At which share of Pd replaced by Cu does the lattice parameter c of NiAgAuPd (Cm) come to 4.756 Å, within 0.001 Å? I tried to answer this with EAM calculations in LAMMPS 22 Jul 2025. The settings available to me were limited to 0, 11.11, 16.67 and 25 %.

The first calculation, at 11.11 %, comes out at 4.762 Å. Since the value is too high and one run cannot show the direction, I added a run at 16.67 %. It gives 4.756 Å. Since this is within the tolerance, there was no need for another run.